I sought the biaxial strain in the (0001) plane at which the effective hole mass of Mo2TeSe3 (P3m1) reaches 1.26 mₑ within 0.01 mₑ, using r2SCAN+rVV10 calculations in VASP 6.6.1. The structures used here had been relaxed with rev-vdW-DF2 in advance. Calculations can be carried out only at the following settings: -0.8, 0, +0.8 and +1.6 %.

The initial calculation at 0 % resulted in 1.16 mₑ.

With the result below the target and no direction yet known, I tried -0.8 % next, which gave 1.26 mₑ.

This is close enough to 1.26 mₑ to fall within the tolerance, so no further runs were needed.